The task is to find which of 13 crystals of space group R32 has a band gap of 3.654 eV, within 0.200 eV. The band gap is calculated for one candidate at a time with PBE in Quantum ESPRESSO. We start from the volume per atom of the candidates, taken from earlier calculations and collected in the table below.

| candidate | volume per atom (Å³) |
|---|---|
| Ni3Se2 | 15.3 |
| KBe2BO3F2 | 12.4 |
| MgZrAl2O6 | 9.7 |
| TiFeO3 | 10.5 |
| CaLaSn2O6 | 14.3 |
| V3S2 | 14.4 |
| GeO2 | 19.5 |
| MgSiO3 | 8.9 |
| ScGaO3 | 11.0 |
| LaGa2BiO6 | 12.1 |
| NaLiNb2O6 | 11.6 |
| LuYAl2O6 | 10.1 |
| SrSc2NbO6 | 13.1 |

To choose the next candidate, the workflow relies on earlier results for crystals of space group R32: in these, a larger volume per atom mostly comes with a smaller band gap.

For the first candidate, MgSiO3, the calculation gives 4.865 eV. The result is above the target. We move to a crystal with a larger volume per atom, TiFeO3 at 10.5 Å³, and obtain 0.000 eV. A straight line through the last two results puts the target at a volume per atom of about 9.3 Å³. Of the candidates left, MgZrAl2O6 comes nearest (9.7 Å³), and it gives 3.755 eV. Its result is within the tolerance, so the search stops here with this crystal as the answer.